Dependence of the density of KLaTi2O6 (P4/mmm) on biaxial strain in the (001) plane

Calculations with LDA in VASP 6.6.1 are used to determine the biaxial strain in the (001) plane at which KLaTi2O6 (P4/mmm) has a density of 5.48 g/cm³, within 0.01 g/cm³. Runs can be carried out at -2, -1, 0, +1 and +2 %, and at no other settings.

The search begins at -1 %, where the result is 5.41 g/cm³.

As the result is too low and stretching a crystal usually lowers its density, the search moves to -2 %. That run gives 5.48 g/cm³.

Since the target of 5.48 g/cm³ is met within the tolerance, the search stops here.